The search covers 9 crystals that contain magnesium, looking for a bulk modulus of 60 GPa with a tolerance of 5 GPa. Each candidate is calculated separately with PBE in the unnamed plane-wave code. Earlier calculations provide the formation energy of all candidates, as summarized below.

```
candidate      structure  formation energy (eV/atom)
Mg3Cd3Se5S          P3m1                       −0.95
MgBe3O4             P3m1                       −2.55
MgSiO3               R-3                       −2.68
MgSiO3              C2/m                       −2.75
MgZnO2            Pmn2_1                       −2.02
MgZn3Cd2Se3S3       P31m                       −0.76
Mg3ZnO4             P2/m                       −2.33
MgZn3           P6_3/mmc                       −0.06
Mg6TeSe4S           P3m1                       −1.21
```

Among crystals that contain magnesium, a higher formation energy mostly goes with a lower bulk modulus, according to earlier results. The search uses this trend to pick the next candidate.

MgSiO3 (R-3) comes first and gives 188 GPa. This is too high, so a crystal with a higher formation energy is next: MgZn3, with −0.06 eV/atom. It gives 60 GPa. This is the crystal that matches 60 GPa, found after two runs.